**A target surface energy among films that contain titanium**

One at a time, 12 films that contain titanium are calculated with PBE in CP2K until one gives a surface energy of 0.57 J/m² within 0.07 J/m².

As a starting point, the table below gives the mean nearest-neighbour distance of each candidate from earlier calculations.

```json
[
  {"candidate": "TiTaSi2(100)", "crystal structure": "Cmmm", "film": "10.7 Å", "mean nearest-neighbour distance (Å)": 2.57},
  {"candidate": "TiCuO2(11-20)", "crystal structure": "R-3m", "film": "7.3 Å", "mean nearest-neighbour distance (Å)": 1.92},
  {"candidate": "TiGe2O6(001)", "crystal structure": "C2", "film": "17.6 Å", "mean nearest-neighbour distance (Å)": 1.77},
  {"candidate": "TiPdSi2(100)", "crystal structure": "Pmn2_1", "film": "3.9 Å", "mean nearest-neighbour distance (Å)": 2.49},
  {"candidate": "Ti2Zn(001)", "crystal structure": "I4/mmm", "film": "10.7 Å", "mean nearest-neighbour distance (Å)": 2.74},
  {"candidate": "TiNbSi2(100)", "crystal structure": "Immm", "film": "3.6 Å", "mean nearest-neighbour distance (Å)": 2.54},
  {"candidate": "TiSiGe(001)", "crystal structure": "C2/c", "film": "6.5 Å", "mean nearest-neighbour distance (Å)": 2.58},
  {"candidate": "TiO2(100)", "crystal structure": "P4_2/mnm", "film": "9.2 Å", "mean nearest-neighbour distance (Å)": 1.85},
  {"candidate": "TiTaRu2(110)", "crystal structure": "P4/mmm", "film": "4.4 Å", "mean nearest-neighbour distance (Å)": 2.56},
  {"candidate": "TiSe(001)", "crystal structure": "Pnma", "film": "9.3 Å", "mean nearest-neighbour distance (Å)": 2.55},
  {"candidate": "TiC(001)", "crystal structure": "rock salt", "film": "10.7 Å", "mean nearest-neighbour distance (Å)": 2.13},
  {"candidate": "ZrTiN2(110)", "crystal structure": "P4/mmm", "film": "8.9 Å", "mean nearest-neighbour distance (Å)": 2.13}
]
```

The choice of candidates relies on a trend from earlier results for films that contain titanium: a larger mean nearest-neighbour distance mostly goes with a higher surface energy.

We begin with TiNbSi2(100), obtaining 1.97 J/m². A smaller mean nearest-neighbour distance is needed, and TiGe2O6(001) (1.77 Å) is calculated next, returning 0.47 J/m². From a straight line through the two latest points, the target lies near a mean nearest-neighbour distance of 1.82 Å. We calculate TiO2(100), at 1.85 Å, and obtain 0.59 J/m². This identifies the crystal sought, which concludes the search.